### Finding a crystal with a wanted electron affinity among films with (11-20) faces

Among 12 films with (11-20) faces, one with an electron affinity of 3.518 eV, within 0.090 eV, is sought. Candidates are calculated one at a time with PBEsol in SIESTA 5.4.2. Before these calculations, all structures had been relaxed with PBE.

The following values of band gap for the candidates come from earlier calculations.

```json
[
  {"candidate": "Ga3SbAsP(11-20)", "crystal structure": "P3m1", "film": "8.2 Å", "band gap (eV)": 0.99},
  {"candidate": "RbLuSO(11-20)", "crystal structure": "R3m", "film": "5.5 Å", "band gap (eV)": 2.07},
  {"candidate": "GaInSbAs(11-20)", "crystal structure": "P3m1", "film": "4.4 Å", "band gap (eV)": 1.61},
  {"candidate": "WO3(11-20)", "crystal structure": "P6/mmm", "film": "8.7 Å", "band gap (eV)": 0.54},
  {"candidate": "MgZrN2(11-20)", "crystal structure": "R-3m", "film": "6.4 Å", "band gap (eV)": 1.66},
  {"candidate": "MgZrO3(11-20)", "crystal structure": "R3c", "film": "10.7 Å", "band gap (eV)": 3.75},
  {"candidate": "Al2PN(11-20)", "crystal structure": "R3m", "film": "6.9 Å", "band gap (eV)": 1.32},
  {"candidate": "CaZn2Sb2(11-20)", "crystal structure": "P-3m1", "film": "9.0 Å", "band gap (eV)": 0.90},
  {"candidate": "AlGa2Sb3(11-20)", "crystal structure": "P3m1", "film": "8.8 Å", "band gap (eV)": 0.76},
  {"candidate": "BaMnO3(11-20)", "crystal structure": "P6_3/mmc", "film": "5.8 Å", "band gap (eV)": 0.29},
  {"candidate": "Ge2Sn(11-20)", "crystal structure": "P3m1", "film": "6.4 Å, H-capped", "band gap (eV)": 0.99},
  {"candidate": "Ga2PN(11-20)", "crystal structure": "P3m1", "film": "5.3 Å", "band gap (eV)": 0.98}
]
```

Among films with (11-20) faces, a larger band gap mostly goes with a smaller electron affinity, according to earlier results. The choice of candidate follows this.

The first calculation, for RbLuSO(11-20), gives 1.799 eV. Too low, so the search moves to a smaller band gap. AlGa2Sb3(11-20), at 0.76 eV, gives 3.816 eV. By a straight line through the last two results, the target lies at a band gap of roughly 0.95 eV. Next is Ga2PN(11-20) (0.98 eV), with a result of 4.399 eV. With Ga2PN(11-20), the result moves away from the target despite its band gap. The rule of thumb is only a guide, and the search continues. Since the value is too high, GaInSbAs(11-20) follows, with its larger band gap of 1.61 eV. The result is 3.551 eV. Its result matches the target of 3.518 eV within the tolerance, and the search stops after four runs.